At which pressure does the minimum direct gap of HfWO5 (I4mm) reach 1.68 eV, within 0.01 eV? Calculations with PBEsol in CP2K 2026.2 answer this. For this question the available settings are 0, 3, 6 and 9 GPa, and the answer must be drawn from among them.

We begin at 0 GPa and obtain 1.48 eV.

Because the opening run used a setting at the end of the range and fell short, every remaining candidate lies on a single side of it. We take 6 GPa next and obtain 1.60 eV.

Drawing a straight line through the last two results, we expect the target at about 10.0 GPa. The closest setting we can use is 9 GPa. It gives 1.68 eV.

That is within the tolerance, and the search stops here.